This section determines the biaxial strain in the (010) plane at which the strain normal to the plane of BaZr2PbO6 (Pmm2) reaches 0.873 %, within 0.200 %. The question is answered by calculations with PET-OMat-S+D3(BJ) in UPET 0.3.1. Results can be obtained at -3, -1.5, +1.5 and +3 %, and at no other settings.

The first run, at +1.5 %, gives -0.955 %.

It is known that a crystal that is stretched in a plane usually gets thinner across it. As the value at this stage is too low, the search proceeds to -1.5 %, which gives 0.949 %.

The target is thereby reached within the tolerance, and the search closes after two runs.

The exact target of 0.873 % would, according to interpolation between the runs, be attained at about -1.38 %.